Among 10 crystals of four elements, we look for a minimum direct gap of 0.471 eV, within 0.070 eV. One candidate at a time, HSE06 calculations in VASP give the minimum direct gap. All structures come from a prior relaxation with r2SCAN.

We start from the mean atomic mass, already known for all candidates:

\begin{tabular}{lrr}
\hline
candidate & structure & mean atomic mass (u) \\
\hline
Al2GaBiAs2 & I-4m2 & 80.4 \\
Ca2SnPbO6 & P4/mmm & 50.2 \\
Sc2GaInO6 & R3 & 37.0 \\
La2TaAlO7 & Cmmm & 54.3 \\
Lu4Cu4Se7S & Imm2 & 96.2 \\
ScIn3Bi2N6 & C2 & 74.3 \\
Sc3AgAs2Te2 & P-4m2 & 81.0 \\
CdCu2SnTe4 & Ama2 & 108.6 \\
AlIn2Sb2As & I-4m2 & 95.8 \\
Al2Ga5As4P3 & R3m & 56.8 \\
\hline
\end{tabular}

We choose candidates using a trend from earlier results for crystals of four elements: where the mean atomic mass is higher, the minimum direct gap is mostly smaller.

Our first calculation, for AlIn2Sb2As, yields 0.719 eV. The result is too high. Next comes Lu4Cu4Se7S, whose mean atomic mass is higher at 96.2 u, and it yields 2.438 eV. For Lu4Cu4Se7S, the value goes the wrong way, which shows that the mean atomic mass is not all that counts. Since the value is too high, we try CdCu2SnTe4, which has a higher mean atomic mass (108.6 u). It gives 0.452 eV. The search therefore ends with this crystal as the one we are looking for.